For ZnCd5Se5S (Pm), what strain along [010] under uniaxial stress gives a volume per atom of 28.25 Å³ within 0.01 Å³? Calculations with SevenNet-l3i5, done in SevenNet 0.13.0, will tell us. The calculations can only be run at the following settings: 0, +1.2, +2.4 and +3.6 %.

Our first calculation is at 0 %. The result is 28.14 Å³.

The result so far is too low. Since stretching a crystal usually gives it more volume, the next setting should lie on the side that corrects this, so we ran +2.4 %, which gave 28.33 Å³.

A linear estimate from the last two runs puts the target at roughly +1.4 %. The nearest setting available is +1.2 %, and the run there yields 28.24 Å³.

This result meets the target within the tolerance, so we stopped the search at this point.